We have 14 crystals of four elements and want one with an effective electron mass of 0.690 mₑ, within 0.020 mₑ. The effective electron mass is calculated for one candidate at a time, with PBE using CP2K.

Earlier calculations already give the minimum direct gap of each candidate, as listed in the table below.

```
candidate   structure  minimum direct gap (eV)
B3BiSbAs         P3m1                    0.409
Sr2HfTiO6        P4mm                    2.558
Ca2TaBiO6        I4/m                    2.679
HfSiGe2O8          P3                    4.191
Y2ScAlN4         R-3m                    1.300
Mg4SiSnO8        C2/m                    2.715
AlGaBP3        C222_1                    1.408
NaHfCuN2        P-4m2                    0.860
ZrTa2CdO8          Cm                    3.350
Si3GeSn2N8         Pm                    2.026
LaSc2S4Br      P4/mmm                    0.610
Ca2TiSnO6        I4/m                    2.780
YScInN3          Imm2                    1.507
HfGe2SnO8          Cm                    2.334
```

Earlier results for crystals of four elements show that those with a larger minimum direct gap mostly have a larger effective electron mass, and this guides the choice of candidates. Our first choice is B3BiSbAs, and its effective electron mass turns out to be 0.156 mₑ. Below the target: a larger minimum direct gap is needed, and Sr2HfTiO6, at 2.558 eV, gives 0.694 mₑ. This crystal therefore meets the target, and the search stops after two runs.